### Selecting from crystals of four elements by bulk modulus

The aim is to find which of 15 crystals of four elements has a bulk modulus of 155 GPa, to within 7 GPa. The bulk modulus is calculated for one candidate at a time with MACE-MPA-0 in MACE. For reference, the table below lists the volume per atom of every candidate from previous calculations.

```
candidate           volume per atom (Å³)
AlIn4As2P3 (Cm)                   26.417
TaNb2VO8 (P2/m)                   12.147
MgHgTeSe (P3m1)                   32.692
TaVWSi6 (I4mm)                    13.591
Ca2TaAlO6 (P4/mmm)                11.911
MnAlIn2O6 (P-6m2)                 11.734
Sc2Ga5InN8 (P-42m)                12.882
HfGeSn2O8 (Pmmm)                  11.973
TiAl2GaO6 (R3)                     9.542
LuGa2InO6 (Cm)                    12.425
K2Y2S3O (Pm)                      24.321
Si4Ge3CO16 (C2)                   14.190
CoNiSiS4 (Cm)                     16.295
Al2Cd3SnO8 (Cm)                   12.736
MnCoNi3Pt3 (P4mm)                 13.284
```

In earlier results for crystals of four elements, those with a larger volume per atom have mostly had a lower bulk modulus. This trend, which holds for crystals of four elements, is used to guide the choice. AlIn4As2P3 is tried first and gives 67 GPa. The result falls short of the target, so a crystal with a smaller volume per atom is needed. CoNiSiS4, with 16.295 Å³, gives 71 GPa. Too low, so MnAlIn2O6 is chosen next for its smaller volume per atom of 11.734 Å³. Its result is 170 GPa. A straight line through the last two results puts the target at a volume per atom of about 12.425 Å³. Of the candidates left, LuGa2InO6 comes nearest (12.425 Å³), and it gives 122 GPa. The value is below the target. The next candidate has a smaller volume per atom: Ca2TaAlO6, at 11.911 Å³, which gives 180 GPa. Since this lies above the target, the next candidate is TaNb2VO8, with a larger volume per atom of 12.147 Å³. It gives 154 GPa. This crystal is therefore the one that was looked for, and no further candidates need checking.